Among 10 crystals that contain aluminium, one is sought whose formation energy lies within 0.05 eV/atom of -1.62 eV/atom. The formation energy is obtained candidate by candidate from r2SCAN calculations in the unnamed plane-wave code.

The candidates and their known mean atomic masses are listed here.

```
candidate	structure	mean atomic mass (u)
Zr3Al3NiCu2	P-62m	60.0
Al2SbAs	P3m1	62.7
Hf3Ta3Al2C4	P3m1	98.4
Sc8Al2GaInN12	P-1	31.9
Al3In3Sb5As	Pmm2	92.4
GaAlSb2	P4/mmm	85.1
Al3Ga3AsP5	P3m1	43.3
Al3Ni4Ge	Im-3m	48.5
Ti2AlN	R3m	34.2
Al3Ag	P-6m2	47.2
```

Among crystals that contain aluminium, a higher mean atomic mass has mostly gone with a higher formation energy in earlier results, and the choice is guided by this.

Ti2AlN is taken first. Its formation energy is -1.27 eV/atom. The result exceeds the target. The next candidate is therefore Sc8Al2GaInN12, whose mean atomic mass is lower at 31.9 u, and it yields -1.64 eV/atom. That result is within the tolerance, and this crystal is therefore the one sought.